At which pressure does the lattice parameter a of FeCu2Sn (Amm2) reach 4.34 Å, to within 0.01 Å? We answer this with PBE calculations in VASP 6.6.1. Only the settings 0, 2, 4 and 6 GPa are available for runs.

We start at 0 GPa and obtain 4.40 Å.

The value so far is too high. Since pressure usually shortens the lattice parameters, the next run uses 2 GPa, which gives 4.38 Å.

From the last two runs, a linear estimate places the target at about 6.0 GPa. At 6 GPa, the nearest available setting, we obtain 4.34 Å.

This meets the target of 4.34 Å within the tolerance, so no further runs are needed. In total the search took three runs.